# Search over biaxial strain in the (001) plane for a target band gap of CsPH2O4 (P2_1)

To find out which biaxial strain in the (001) plane brought the band gap of CsPH2O4 (P2_1) to 5.387 eV (within 0.007 eV), I did a series of calculations in the unnamed plane-wave code with PBEsol. Only the settings -2.4, -1.6, -0.8 and 0 % were available for runs, so I could not check anything in between.

I started at 0 %, which gave 5.284 eV.

The result from the first run, made at an end setting, was too low. Because no setting existed past that end, the search could only continue in one direction, and -1.6 % gave 5.383 eV.

So the answer was -1.6 %, where the value came out at 5.383 eV. In total the search needed two runs.